### How the biaxial strain in the (0001) plane sets the density of MgZn2O3 (P3m1)

For MgZn2O3 (P3m1), we look for the biaxial strain in the (0001) plane that brings the density to 4.76 g/cm³, allowing a tolerance of 0.01 g/cm³. Each run is a PET-MAD-S 1.6 calculation in UPET. Calculations can be run only at the settings -2.4, -1.2, 0, +1.2 and +2.4 %.

We start with +1.2 % and obtain 4.71 g/cm³. We know that stretching a crystal usually lowers its density. With the current value too low, this points to −1.2 % as the next setting, and the run there gives 4.82 g/cm³. A straight line through the last two runs reaches the target at about +0.1 %. The nearest setting available is 0 %, which gives 4.76 g/cm³. With this, the target of 4.76 g/cm³ is met within the tolerance, and we stop.